The aim was to find the shear strain between [010] and [100] at which the band gap of Sn5Se7S3 (Cm) reached 0.34 eV, within 0.01 eV. This was answered with PBE+D3(BJ) calculations in VASP. No runs were possible between or beyond the listed settings, which were 0, +2.25, +4.5 and +6.75 %.

A first run at 0 % gave 0.59 eV. With the first run already at the end of the available settings and its result too high, only one side was left to search. The run at +4.5 % followed and gave 0.46 eV. The last two runs, joined by a straight line, met the target near +8.7 %. The next run used +6.75 %, as near as was available, and gave 0.34 eV. This was within the tolerance, and the search ended after three runs.